**Biaxial strain in the (100) plane as a control parameter for the density of Sr2TiRuO6 (I4/m)**

The biaxial strain in the (100) plane at which the density of Sr2TiRuO6 (I4/m) equals 5.76 g/cm³ within 0.01 g/cm³ is sought. Calculations are carried out with PBE in VASP. Runs are restricted to the settings -3.6, -2.4, -1.2 and 0 %.

A first calculation at 0 % yields 5.67 g/cm³.

The next setting is -1.2 %, since the value so far is too low and stretching a crystal usually lowers its density. The run with -1.2 % returns 5.76 g/cm³. The search is complete after two runs: the setting -1.2 % gives 5.76 g/cm³, which meets the target of 5.76 g/cm³.